Among 17 crystals of space group P3m1 that contain selenium, one with a maximum zone-centre phonon frequency without LO shift of 295.8 cm⁻¹, within 7.0 cm⁻¹, is sought. Candidates are calculated one at a time with PBE+D3(BJ) in the unnamed plane-wave code.

The table lists the volume per atom of each candidate from earlier calculations.

```
candidate    volume per atom (Å³)
Al4Se3S                      23.8
PtSnSeS3                     21.2
Hf3TiSe4S4                   22.1
Ga3InSe4                     25.7
Zr4Te3Se3S2                  25.3
Ga8Te2Se3S3                  24.7
ZrHf2Te3Se3                  26.6
GaIn3Se3S                    27.3
Li2Ga2TeSe3                  24.9
Hf3SeS5                      22.1
GaIn7TeSe7                   29.4
In4Se3S                      28.7
In2SeS                       27.9
Ga4TeSe2S                    25.0
HfSeS                        23.0
Sb2TeSe                      28.9
In8Se5S3                     28.1
```

Among crystals of space group P3m1 that contain selenium, a larger volume per atom mostly goes with lower values of maximum zone-centre phonon frequency without LO shift, according to earlier results. The search uses this.

The first result, for In2SeS, is 272.0 cm⁻¹. That is too low, so a crystal with a smaller volume per atom comes next: GaIn3Se3S, with 27.3 Å³. It gives 274.9 cm⁻¹. The last two results, joined by a straight line, suggest a volume per atom of about 23.0 Å³. Among the rest, HfSeS (23.0 Å³) is nearest. It gives 302.0 cm⁻¹. Being close enough to 295.8 cm⁻¹, this crystal ends the search.